Using PBE in VASP 6.6.1, we look for the strain along [1-100] under uniaxial stress that brings the volume per atom of ZnS (R3m) to 20.14 Å³, within 0.01 Å³. The set of allowed settings is limited to -1, -0.5, 0, +0.5 and +1 %.

At 0 %, the first run gives a value of 20.19 Å³. To correct a value that is too high, we use the fact that stretching a crystal usually gives it more volume. This leads to -0.5 %, and the run gives 20.15 Å³. This meets the tolerance, and the search finishes.